Aim: find the share of S replaced by Se at which the lattice parameter a of PtS (rock salt) reaches 5.245 Å, within 0.010 Å. Calculations with r2SCAN in VASP answer this. Only the settings 0, 25, 50, 75 and 100 % can be computed.

The search starts at 25 %. The result is 5.083 Å.

Below the target. One point gives no direction. Second run at 75 %: 5.198 Å.

A linear estimate from the last two runs gives about 95 %. The run is made at 100 %, the nearest setting. Result: 5.250 Å.

At 100 %, the result is 5.250 Å. The target is met after three runs.